### SnS2 (CdI2 type): dependence of the band gap on biaxial strain in the (0001) plane

Target: a band gap of 1.11 eV (tolerance 0.02 eV) for SnS2 (CdI2 type), adjusted through the biaxial strain in the (0001) plane. Method: PBE+D3(BJ), VASP. Within this data set, the setting takes the values 0, +1, +2 and +3 % only.

At 0 %, the first calculation yields 1.23 eV. A value that is too high at the very end of the range leaves only the settings on one side to be tried, and the search accordingly moved to +1 %, where the result was 1.12 eV. +1 % yields 1.12 eV and thus satisfies the target of 1.11 eV. The search comprised two runs.